Among 14 films with (10-10) faces, the one sought has a surface energy of 1.00 J/m², allowing 0.04 J/m². Its surface energy is obtained candidate by candidate with CHGNet 0.3.0 in the chgnet package.

Earlier calculations give the mean nearest-neighbour distance of each candidate, as listed below.

| candidate | crystal structure | film | mean nearest-neighbour distance (Å) |
|---|---|---|---|
| KAu2(10-10) | P6_3/mmc | 15.0 Å | 3.014 |
| CuBi(10-10) | NiAs type | 7.5 Å | 2.668 |
| ZnSe(10-10) | wurtzite | 14.0 Å | 2.446 |
| Al(10-10) | hcp | 19.7 Å | 2.812 |
| HfN(10-10) | NiAs type | 8.1 Å | 2.216 |
| VP(10-10) | NiAs type | 13.6 Å | 2.361 |
| Al2GaB3P3N3(10-10) | P31m | 9.6 Å | 1.738 |
| CrSe(10-10) | NiAs type | 13.1 Å | 2.628 |
| MnPdTe2(10-10) | P-3m1 | 14.3 Å | 2.788 |
| NaInO2(10-10) | R-3m | 4.7 Å | 2.132 |
| NiPdSi(10-10) | P-62m | 21.3 Å | 2.340 |
| CrSb(10-10) | NiAs type | 10.4 Å | 2.732 |
| Ni(10-10) | hcp | 17.2 Å | 2.455 |
| Ti(10-10) | hcp | 5.0 Å | 2.702 |

Within films with (10-10) faces, earlier results link a larger mean nearest-neighbour distance to a lower surface energy in most cases, which guides the choice of candidates.

CrSb(10-10) comes first. Its surface energy is 0.57 J/m². With the result too low, ZnSe(10-10) is chosen for its smaller mean nearest-neighbour distance of 2.446 Å. It returns 0.28 J/m². ZnSe(10-10) does not follow the rule of thumb: its result lies further from the target. The mean nearest-neighbour distance is only part of the picture. Since the result falls short of the target, NaInO2(10-10) follows, its mean nearest-neighbour distance being smaller at 2.132 Å. The result is 1.19 J/m². Linear estimate: a mean nearest-neighbour distance near 2.198 Å. The closest remaining candidate is HfN(10-10), at 2.216 Å, with a result of 1.03 J/m². The answer is HfN(10-10), whose result of 1.03 J/m² meets the target after four runs.